The question is at which shear strain between [0001] and [1-100] the mean nearest-neighbour distance of LiNbO3 (R3c) reaches 1.9074 Å, within 0.0006 Å. I answered it with PBEsol calculations in the unnamed plane-wave code. The calculations can only be done at 0, +1.2, +2.4 and +3.6 %. Any answer has to come from that set.

Starting at 0 %, the result is 1.9162 Å. Since the first run used an extreme setting and its value was too high, the search can only move one way from there. The next run, with +2.4 %, gave 1.9078 Å. This one is inside the tolerance, which ends the search.